This part of the data set asks which of 11 crystals of the CsCl type that contain nickel has a mean nearest-neighbour distance of 2.50 Å, within 0.01 Å. The mean nearest-neighbour distance is calculated for one candidate at a time with SevenNet-l3i5 in SevenNet.

The table below lists the mean atomic mass of each candidate, which was known before the search began.

```
candidate	mean atomic mass (u)
ZnNi	62
NiPd	83
NiSi	43
LiNi	33
AlNi	43
NiCu	61
BeNi	34
NiSn	89
MnNi	57
NiGe	66
NiMo	77
```

The choice of candidates is guided by earlier results for crystals of the CsCl type that contain nickel. In these, a higher mean atomic mass has mostly come with a larger mean nearest-neighbour distance.

NiMo is calculated first, with a result of 2.60 Å. That is above the target. The next candidate therefore has a lower mean atomic mass: NiCu, at 61 u, which gives 2.43 Å. Drawing a straight line through the last two points gives a mean atomic mass of roughly 68 u for the target, and the nearest remaining candidate, NiGe (66 u), yields 2.56 Å. A linear estimate from the last two results places the target near a mean atomic mass of 64 u. The closest remaining candidate is ZnNi, at 62 u. It gives 2.50 Å. With 2.50 Å, ZnNi reaches the target of 2.50 Å after four runs.